**Screening crystals of three elements for a specified elastic constant C11**

Of 13 crystals of three elements, which reaches an elastic constant C11 of 354.5 GPa, within 10.0 GPa? Calculations with MACE-MPA-0 in MACE answer this, one candidate at a time.

Earlier calculations give the mean nearest-neighbour distance for each candidate, as follows.

```
candidate,structure,mean nearest-neighbour distance (Å)
Li2ZrN2,P-3m1,2.1390
Ti2CrN3,P-3m1,2.0776
ScIn2N3,P-3m1,2.3077
Al2CoAg,P4mm,2.4960
Ge2Sn5Pb3,R3m,2.8017
AlNi2W,Heusler,2.5572
Nb2BO,R-3m,2.2562
AuSbTe2,R3m,2.9005
HfWSe8,P422,2.5764
VCoCu,I4mm,2.4381
LiNbO3,R3c,1.9441
MnCoP,P-62m,2.2531
GdCdHg,P6_3/mmc,3.0328
```

Earlier results for crystals of three elements show that a larger mean nearest-neighbour distance mostly goes with a lower elastic constant C11. This guides the choice of candidates.

The search starts with Ti2CrN3, which gives 429.4 GPa.

The value lies above the target, so Nb2BO is chosen for its larger mean nearest-neighbour distance, 2.2562 Å. It yields 349.7 GPa.

That is close enough to the target, and this crystal is the one looked for.